Using PBEsol in the unnamed code, we calculated the Debye temperature of one candidate at a time, looking among 11 crystals that contain ruthenium for a value of 442 K within 8 K.

Each candidate's mean nearest-neighbour distance had been calculated earlier. The values were as follows.

```
candidate          mean nearest-neighbour distance (Å)
NbPtIrRu (P4mm)                                 2.6637
NiIrRu2 (P3m1)                                  2.5645
Al3NiCuRu (Amm2)                                2.4539
CaRuO3 (Cmcm)                                   2.0438
Al3AuRu2 (P4/mmm)                               2.5705
HfTaNbRu3 (P4mm)                                2.7128
TiNbPtRu (P4mm)                                 2.6403
AlNiRuMo (P4mm)                                 2.5370
LaRuC (P4/nmm)                                  2.3961
IrRu3O8 (Immm)                                  1.9368
NbRuMoC (P-6m2)                                 2.2685
```

The choice was guided by earlier results for crystals that contain ruthenium: among them, a larger mean nearest-neighbour distance mostly came with a lower Debye temperature. We began with AlNiRuMo and obtained 493 K. Being too high, the result led to the choice of NbPtIrRu, a crystal with a larger mean nearest-neighbour distance of 2.6637 Å, which yielded 367 K. The linear estimate from the last two runs was a mean nearest-neighbour distance of about 2.5883 Å. Among the crystals left, Al3AuRu2, at 2.5705 Å, was nearest, and its calculation gave 444 K. The calculation for Al3AuRu2 gave 444 K, which was within the tolerance, so the search ended there.